The target is a volume per atom of 19.945 Å³ for Cu2HgGeS4 (I-42m), with an accepted deviation of 0.008 Å³. The required strain along [100] under uniaxial stress is found from a series of PET-MAD-S 1.6 calculations in UPET. Only the settings -2, -1, 0, +1 and +2 % are available for runs.

The initial setting is 0 %, for which the calculation gives 19.900 Å³. So far the result is too low. It is known that stretching a crystal usually gives it more volume. The search is therefore moved to +1 %, and 19.939 Å³ is obtained. This is within the tolerance around the target of 19.945 Å³, and the search is ended after two runs.